We want the biaxial strain in the (110) plane at which the strain normal to the plane of SrF2 (fluorite) reaches -1.26 %, within 0.10 %. PET-OMAD-S calculations in UPET 0.3.1 answer this. We restrict the search to the settings we can compute, which are -1.5, -0.75, +0.75 and +1.5 %.

We begin with -1.5 %. This gives 1.31 %. Our current result is too high. Because a crystal that is stretched in a plane usually gets thinner across it, we choose +0.75 % next. That run gives -0.62 %. We draw a straight line through the last two results. It hits the target near +1.50 %. We run at +1.5 %, the closest setting, and get -1.24 %. We are within the tolerance now, and the search stops after three runs.